Picking a crystal by its electron affinity from films that contain sulfur

Which of 11 films that contain sulfur has an electron affinity of 3.445 eV, within 0.050 eV? The electron affinity is calculated with HSE06 in VASP, one candidate at a time. Structures were relaxed beforehand with PBE.

The candidates and their band gaps, as obtained in earlier calculations:

| candidate | crystal structure | film | band gap (eV) |
|---|---|---|---|
| Sn2Pb3S5(010) | C2/m | 8.4 Å | 1.69 |
| ZnS(11-20) | R3m | 5.8 Å | 3.81 |
| SnS(010) | Pnma | 4.0 Å | 1.86 |
| ScAgS2(11-20) | R3m | 5.6 Å | 2.76 |
| CdZnS2(10-10) | P6_3mc | 3.5 Å | 3.14 |
| Cd2SeS(11-20) | P3m1 | 4.3 Å | 3.17 |
| HgS(10-10) | P6_3mc | 11.0 Å | 1.17 |
| AgBiS(010) | Pnma | 4.4 Å | 0.86 |
| Zn3TeSeS(11-20) | P3m1 | 8.2 Å | 2.73 |
| CdS(11-20) | wurtzite | 8.4 Å | 2.84 |
| Al2CS(11-20) | R3m | 6.9 Å | 1.91 |

Guide for the choice: in earlier results for films that contain sulfur, the electron affinity was mostly smaller where the band gap was larger.

We start with AgBiS(010) and obtain 4.561 eV. Since that is too high, Zn3TeSeS(11-20), with a larger band gap of 2.73 eV, is next. Result: 3.372 eV. Below the target. Next is Al2CS(11-20), whose band gap is smaller at 1.91 eV, with a result of 3.407 eV. It meets the target 3.445 eV, and the search ends with this crystal.